The aim is to find the biaxial strain in the (0001) plane at which the density of Ta3V8W (R3m) comes to 10.73 g/cm³, within 0.02 g/cm³. Calculations with PBE in CP2K 2026.2 are used for this. Runs may be made at -2.4, -1.2, 0, +1.2 and +2.4 %. No other settings are possible.

The search begins at 0 %, with a result of 10.50 g/cm³.

As stretching a crystal usually lowers its density, and the present result is too low, the setting −2.4 % lies on the appropriate side. Its run gives 10.73 g/cm³.

This agrees with the target of 10.73 g/cm³ within the tolerance. The search stops.